# Hunting for a particular ionisation energy among films with (11-20) faces

Among 12 films with (11-20) faces, is there one whose ionisation energy comes to 5.80 eV, within 0.05 eV? The ionisation energy of each candidate is worked out in turn, using PBEsol in VASP. The table that follows sets out the band gap for each candidate, taken from earlier calculations.

| candidate | crystal structure | film | band gap (eV) |
|---|---|---|---|
| Mg5Zn5Se6O4(11-20) | – | 10 Å, O at the surface | 1.72 |
| CdSiTeC(11-20) | R3m | 5.8 Å | 0.71 |
| HgZnTe2(11-20) | R3m | 6.7 Å | 1.07 |
| ScZnAlO4(11-20) | R3m | 4.8 Å | 2.89 |
| Na2Li2TeSe(11-20) | R3m | 11.8 Å | 2.24 |
| GaInP2(11-20) | P3m1 | 10.0 Å | 1.34 |
| GaSbP6(11-20) | R3m | 7.3 Å | 0.51 |
| ZnHg4Te5(11-20) | R3m | 4.5 Å | 1.45 |
| Sc2Tl5Bi3Te10(11-20) | – | 11 Å, Sc at the surface | 0.49 |
| VAlC2(11-20) | R3m | 6.5 Å | 0.58 |
| MgZnSeS(11-20) | P3m1 | 8.0 Å | 2.59 |
| Ga2In3As2P3(11-20) | R3m | 4.1 Å | 1.65 |

Among films with (11-20) faces, a larger band gap has usually gone hand in hand with a higher ionisation energy. That pattern steers the search. We start with GaSbP6(11-20), which gives 5.03 eV. Too low, so we turn to a larger band gap, choosing Mg5Zn5Se6O4(11-20) (1.72 eV), which gives 5.42 eV. The last result is too low. Going to a larger band gap means Na2Li2TeSe(11-20), with 2.24 eV, and its result is 4.60 eV. Here the rule of thumb fails: the value for Na2Li2TeSe(11-20) moves away from the target, so the band gap cannot be all that matters. The search carries on. Since the value is below the target, a crystal with a larger band gap comes next. ScZnAlO4(11-20), whose band gap is 2.89 eV, yields 5.78 eV. At 5.78 eV, ScZnAlO4(11-20) is close enough to 5.80 eV, so the search ends after four runs.